For 11 crystals that contain thallium, an elastic constant C33 of 217.5 GPa is sought, within 8.0 GPa. One candidate at a time is calculated, using PET-OMat-S in UPET 0.3.1. Values of formation energy from earlier calculations are available for all candidates. They are shown here.

```
candidate	structure	formation energy (eV/atom)
GaTlBi2	P3m1	0.149
Sc2TlBi3	P-6m2	-0.256
Al2GaTlBAs5	R3m	-0.056
LuTlTe2	R-3m	-1.016
AlTlSeS	P4/mmm	-0.241
Ti3V3Tl2C2	P-4m2	-0.254
VTlC2	R3m	0.980
TlIr2Si2	P-3m1	0.016
LuMgIn3Tl3	P-4m2	-0.115
Ga2TlSb3	I-4m2	-0.033
Cr4GaTlC2	P-6m2	0.015
```

For crystals that contain thallium, earlier results indicate that formation energy and elastic constant C33 mostly rise together. The candidates are chosen with this in mind.

A first calculation is made for AlTlSeS. It gives 50.3 GPa. Too low a value is found. Next comes VTlC2, whose formation energy is higher, at 0.980 eV/atom. The result is 212.1 GPa. With this crystal, the search is complete after two runs.